The aim of this part is to find the pressure at which the volume per atom of Al2BAsN4 (Cm) reaches 9.337 Å³, to within 0.010 Å³, using PET-OMAD-S calculations in UPET. Only the settings 0, 2, 4 and 6 GPa were available for the runs.

A first run was made at 0 GPa and gave 9.440 Å³.

It is known that pressure lowers the volume per atom. As the current value was too high, this pointed towards 2 GPa, and that run returned 9.333 Å³.

This is close enough to the target of 9.337 Å³, so the search ended after two runs.

If one interpolates between the runs, the value of exactly 9.337 Å³ would lie at about 1.93 GPa.